**Which crystal to pick among crystals that contain gallium for a target minimum direct gap**

Using rSCAN in VASP 6.6.1, the minimum direct gap was calculated for one candidate at a time, to find which of 16 crystals that contain gallium reaches 1.8 eV, within 0.1 eV. Be aware that the structures were not relaxed with the same method. The relaxation was done earlier with r2SCAN.

For each candidate the mean atomic mass is already known. It is listed here.

| candidate | mean atomic mass (u) |
|---|---|
| Zn2GaCuTe4 (I-42m) | 96.80 |
| GaIn3Cd2O8 (R-3m) | 54.79 |
| AlGaIn6N8 (P3m1) | 56.11 |
| Al2Ga2SbP3 (Pm) | 51.01 |
| ScGaO3 (Pnma) | 32.54 |
| Al5GaSb2P4 (Cm) | 47.67 |
| HfGa4Si2GeO14 (Cm) | 36.83 |
| Ga3AlAs4 (P3m1) | 66.98 |
| Ga2BSbAs2 (I-4m2) | 70.31 |
| GaB2N3 (Imm2) | 22.23 |
| Zn2GaIn3O8 (R-3m) | 48.07 |
| YScGaN3 (Imm2) | 40.93 |
| Al4GaSb2As3 (R3m) | 64.59 |
| Al2Ga2InN5 (R3m) | 37.83 |
| AlGaBN3 (P3m1) | 24.92 |
| Al3Ga3AsP5 (P3m1) | 43.33 |

Within crystals that contain gallium, the mean atomic mass and the minimum direct gap have mostly moved in opposite directions in earlier results: a higher mean atomic mass, a smaller minimum direct gap. That helps decide where to look.

The search begins with Ga3AlAs4, which gives 1.0 eV.

The result lies below the target. We therefore moved to a lower mean atomic mass and tried AlGaIn6N8 (56.11 u), which gives 0.7 eV.

Here AlGaIn6N8 moved the result away from the target, against expectation from the rule of thumb. The mean atomic mass alone does not settle it, and we go on. Since the value is too low, the next candidate should have a lower mean atomic mass. That is YScGaN3, at 40.93 u, and it yields 2.0 eV.

The last two results, joined by a straight line, suggest a mean atomic mass of about 43.27 u. The nearest candidate still available is Al3Ga3AsP5 at 43.33 u. It gives 1.8 eV.

That settles it. This crystal is the one looked for, after four runs in total.